### Finding the biaxial strain in the (001) plane for a set strain normal to the plane in BaTe (rock salt)

Here, PBEsol calculations in Quantum ESPRESSO locate the biaxial strain in the (001) plane that gives BaTe (rock salt) a strain normal to the plane of 0.24 % to within 0.04 %. Only the settings -2, -1, +1 and +2 % are available for this search.

Starting at -2 %, the calculation gives 0.44 %. The value so far is too high. Since a crystal that is stretched in a plane usually gets thinner across it, the search moves to -1 %, which gives 0.22 %. The value falls within the tolerance of the target, which ends the search. Exactly 0.24 % would follow at about -1.09 %, by interpolation between the runs.